### Step by step: matching a target band gap among crystals that contain arsenic

Here we search among 15 crystals that contain arsenic for a band gap of 2.3 eV. A result within 0.1 eV counts as a match. We calculate the candidates one after another with TASK in GPAW 26.7.0. The atomic positions and cell shapes come from an earlier relaxation with PBEsol.

The table below lists the mean atomic mass of each candidate, which is already known:

\begin{tabular}{lrr}
\hline
candidate & structure & mean atomic mass (u) \\
\hline
Mg3As2 & P-3m1 & 44.55 \\
Cd2AsCl & R3m & 83.80 \\
Ga4SbAsP2 & I-4 & 67.19 \\
Al2BAs3 & Imm2 & 48.26 \\
AlInAsP & Pmm2 & 61.92 \\
Al2SbAs & P-4m2 & 62.66 \\
CaMg2As2 & P-3m1 & 47.71 \\
PtAsN & P2\_13 & 94.67 \\
Mg3Cd3As4 & P-42m & 70.98 \\
Ca2AsI & R-3m & 70.49 \\
GaBAs2 & R3m & 57.59 \\
B3Sb2As & Imm2 & 58.48 \\
SrCdAsCl & Pmm2 & 77.60 \\
Sc2AsPO8 & I-4m2 & 26.98 \\
In2SbAs & P-4m2 & 106.58 \\
\hline
\end{tabular}

Among crystals that contain arsenic, a higher mean atomic mass mostly goes together with a smaller band gap, as earlier results show. This gives us a useful hint for choosing the next candidate.

Our first choice is SrCdAsCl, and the calculation gives 0.0 eV.

Too low. So the next pick has a lower mean atomic mass. Mg3As2, with 44.55 u, gives 2.3 eV.

This matches the target of 2.3 eV, so this crystal is the one we were looking for. The search took two runs.